Among 10 films with (10-10) faces, we look for one whose maximum atomic spin moment comes to 4.01 μB, allowing 0.10 μB either way. We calculate the maximum atomic spin moment with LDA in SIESTA 5.4.2, one crystal at a time. Before these calculations, the crystal structures had been relaxed with PBE. The table below lists the density of states near the Fermi level of each candidate, known from earlier calculations.

| candidate | crystal structure | film | DOS within 0.2 eV of the Fermi level (states/eV per atom) |
|---|---|---|---|
| Ta4V2C3(10-10) | – | 8 Å, V at the surface | 0.833 |
| Ti2Nb4C3(10-10) | – | 8 Å, Ti at the surface | 0.993 |
| CoAg(10-10) | R-3m | 3.9 Å | 1.810 |
| NiPd5(10-10) | P-3m1 | 9.6 Å | 2.026 |
| CrSb(10-10) | NiAs type | 3.5 Å | 1.067 |
| FeNi(10-10) | R-3m | 5.1 Å | 1.148 |
| FeGe(10-10) | P6/mmm | 14.3 Å | 0.770 |
| FeTe(10-10) | NiAs type | 3.6 Å | 1.833 |
| Fe2Si(10-10) | P-3m1 | 13.6 Å | 0.775 |
| MnZnTe2(10-10) | P-3m1 | 14.2 Å | 0.428 |

Let us use what is already known about films with (10-10) faces. For these crystals, earlier results show that a higher density of states near the Fermi level mostly comes with a smaller maximum atomic spin moment, and this helps us decide which candidate to try.

First we take Ti2Nb4C3(10-10), for which the maximum atomic spin moment is 0.00 μB. Since the value is too low, a crystal with a lower density of states near the Fermi level is chosen next. This is MnZnTe2(10-10), with 0.428 states/eV per atom, and it gives 4.35 μB. To bring the value down, a crystal with a higher density of states near the Fermi level is needed. FeGe(10-10), with a density of states near the Fermi level of 0.770 states/eV per atom, gives 2.19 μB. Here the search stops without a result. If we follow the rule that guided it and look at the values gathered so far, the density of states near the Fermi level we are after should be between 0.428 states/eV per atom and 0.770 states/eV per atom. No untried candidate sits inside those bounds. Of all the crystals we computed in three runs, MnZnTe2(10-10) came closest, with a value of 4.35 μB.